In this exercise, we look for the biaxial strain in the (010) plane at which SnSiO4 (Cmmm) has a volume per atom of 10.42 Å³, to within 0.03 Å³. The calculations use MACE-MPA-0 in MACE. The available runs cover 0, +1, +2 and +3 %, and no other settings.

Starting at 0 %, we obtain 10.21 Å³.

We move to +1 %, since the value so far is too low and stretching a crystal usually gives it more volume. This run gives 10.40 Å³.

This is within the tolerance, so the search ends here.